Here we want to know what biaxial strain in the (110) plane brings the volume per atom of Ga3SbP2 (I-4m2) to 21.891 Å³, within a tolerance of 0.060 Å³. Each step is a calculation with PBEsol using Quantum ESPRESSO 7.5. Keep in mind that runs can only be done at the following settings: -4.5, -3, -1.5 and 0 %.

To begin, a run at 0 % yields 22.682 Å³. So far the value is too high. Since stretching a crystal usually gives it more volume, the next setting should lie on the side this points to, so we try -1.5 %. It gives 22.301 Å³. Next, we draw a straight line through the last two points. It meets the target near -3.1 %, so we run at -3 %, the closest setting, and get 21.908 Å³. Since this lies within the tolerance, no further runs are needed.

Here is a summary of all the runs, arranged in the order in which they were performed.

\begin{tabular}{lr}
\hline
strain (\%) & volume per atom (Å³) \\
\hline
0 & 22.682 \\
-1.5 & 22.301 \\
-3 & 21.908 \\
\hline
\end{tabular}